## Finding the biaxial strain in the (0001) plane that gives Hf3Se5S (R3) a chosen band gap

Our goal: tune the biaxial strain in the (0001) plane until the band gap of Hf3Se5S (R3) comes to 0.799 eV, to within 0.009 eV. Each run is an SCAN calculation done in GPAW. These calculations use structures that were relaxed with a different method, r2SCAN+D3(BJ). The list of possible settings is short: -1, -0.5, 0, +0.5 and +1 %. Nothing outside that list can be run.

The first run is at 0 %, and it gives 0.871 eV.

That is too high, and from one run we can't tell which way to go. So we try −0.5 % as well, which gives 0.798 eV. That falls within the tolerance, so we are done.